## Finding a crystal with a set elastic constant C12 among crystals with the fcc structure

I searched 11 crystals with the fcc structure for one with an elastic constant C12 of 130.8 GPa, allowing 9.0 GPa either way. The elastic constant C12 of each candidate came from a separate MACE-MPA-0 calculation in MACE 0.3.16.

The table below lists the mean nearest-neighbour distance for each candidate, as known from earlier calculations.

```
candidate  mean nearest-neighbour distance (Å)
Rh                                        2.71
Sr                                        4.26
Sn                                        3.39
Au                                        2.95
Pt                                        2.81
Ga                                        2.98
Ac                                        4.00
Zn                                        2.77
Li                                        3.05
Ti                                        2.91
La                                        3.73
```

A helpful pattern from earlier work on crystals with the fcc structure is that those with a larger mean nearest-neighbour distance mostly have a lower elastic constant C12. We can use that to decide which candidate to try.

The first candidate is Ac, and its elastic constant C12 comes out at 21.5 GPa.

The result is below the target. I therefore moved to a crystal with a smaller mean nearest-neighbour distance, namely Sn (3.39 Å), which gives 49.2 GPa.

This is less than the target, which points toward a smaller mean nearest-neighbour distance. Pt, with 2.81 Å, gives 228.8 GPa.

The last two results, joined by a straight line, reach the target at a mean nearest-neighbour distance near 3.13 Å. Li is the nearest remaining candidate, at 3.05 Å, and comes out at 12.7 GPa.

A straight line through the last two results puts the target at a mean nearest-neighbour distance of about 2.92 Å. Of the crystals left, Ti comes nearest (2.91 Å), and it gives 128.2 GPa.

That is close enough to 130.8 GPa, so the search stops with this crystal.